### The minimum direct gap across crystals that contain aluminium and how to hit a target

The aim here is to find, among 13 crystals that contain aluminium, one with a minimum direct gap of 2.3 eV to within 0.1 eV. Each candidate is calculated in turn using PBE in ABINIT 10.8.3. Each candidate's formation energy has been calculated before, and the values are gathered here.

```
candidate                 formation energy (eV/atom)
GaAlN2 (P-4m2)                                -0.919
ScAl3N4 (P3m1)                                -1.404
ScAlO3 (R3c)                                  -3.213
Al3BP2N2 (Pm)                                 -0.667
AlIn5N6 (P31m)                                -0.126
AlP (wurtzite)                                -0.635
Sc3Al3Ga2N8 (P3m1)                            -1.200
NaAlSi2N4 (I-4)                               -0.937
Al2GaInN4 (P3m1)                              -0.713
Ba2TaAlO6 (P4/mmm)                            -2.926
AlGa5N6 (Cm)                                  -0.625
Al3InP4 (R3m)                                 -0.512
YAlO3 (cubic perovskite)                      -3.159
```

Earlier results for crystals that contain aluminium show that those with a higher formation energy mostly have a smaller minimum direct gap, which helps guide the choice here. We begin with NaAlSi2N4, whose minimum direct gap comes out as 3.5 eV. The last result is too high, which points to a crystal with a higher formation energy. For AlIn5N6, with -0.126 eV/atom, we get 0.2 eV. A linear estimate from the last two results points to a formation energy near -0.642 eV/atom. The nearest remaining candidate is AlP, at -0.635 eV/atom, which yields 2.3 eV. So this crystal is the one sought, found in three runs.